At which biaxial strain in the (0001) plane does the band gap of SiC (P6_3mc) reach 2.22 eV, within 0.02 eV? I ran r2SCAN calculations in GPAW to find out. The settings we could run are 0, +1.5, +3 and +4.5 %. Nothing in between was computed.

At 0 % the result is 2.63 eV. First run: an extreme setting, and the value is too high. There is nothing further out in that direction, so the search moves the other way. +1.5 % gives 2.61 eV. The last step went the right way but not far enough, so next is +3 %, further on. It gives 2.41 eV. The last two runs, joined by a straight line, hit the target at roughly +4.4 %. +4.5 % is the nearest setting I can use, and it gives 2.23 eV. That meets the target of 2.22 eV within the tolerance. The search is finished.